The aim was to find the strain along [001] under uniaxial stress that brings the mean nearest-neighbour distance of AlCu (P-1) to 2.4824 Å, within a tolerance of 0.0009 Å, on the basis of CHGNet 0.3.0 calculations carried out in the chgnet package. Runs can be carried out only at -2, -1, 0, +1 and +2 %, with no intermediate settings.

We began at 0 %, which yields 2.4779 Å.

So far the value is too low. It is known that stretching a crystal usually moves its atoms apart, and the search therefore continues with +1 %, for which we obtain 2.4785 Å.

The value approaches the target but does not yet reach it. Going further, to +2 %, gives 2.4818 Å.

With this result inside the tolerance, the search stops, having taken three runs in total.